This search goes through 10 films with (001) faces to find one with an ionisation energy of 5.2 eV within 0.2 eV. Candidates are calculated one by one using PBE in VASP. Earlier calculations give the mean nearest-neighbour distance for each of the candidates, as listed below.

| candidate | crystal structure | film | mean nearest-neighbour distance (Å) |
|---|---|---|---|
| Li2CrO3(001) | C2/c | 9.3 Å | 1.82 |
| ZnO(001) | rock salt | 10.8 Å | 2.16 |
| ZnWO4(001) | P2/c | 7.5 Å | 1.85 |
| ScInO3(001) | C2/m | 6.6 Å | 2.12 |
| CaO(001) | rock salt | 14.5 Å | 2.39 |
| Li2InCuP2(001) | – | 7 Å, Li at the surface | 2.74 |
| La2SO6(001) | C2/c | 16.1 Å | 1.87 |
| AlPO4(001) | P2_1 | 4.5 Å | 1.58 |
| CaZnF4(001) | I4_1/a | 8.4 Å | 2.01 |
| Al4SiO8(001) | C2/m | 14.8 Å | 1.78 |

Earlier results for films with (001) faces show that those with a larger mean nearest-neighbour distance mostly have a lower ionisation energy. We use this to guide the choice.

First we calculate AlPO4(001) and get 8.2 eV. To bring the result down, we choose ZnO(001), whose mean nearest-neighbour distance of 2.16 Å is larger. Its result is 5.2 eV. Its value is close enough to 5.2 eV, which makes it the crystal we wanted. The search took two runs.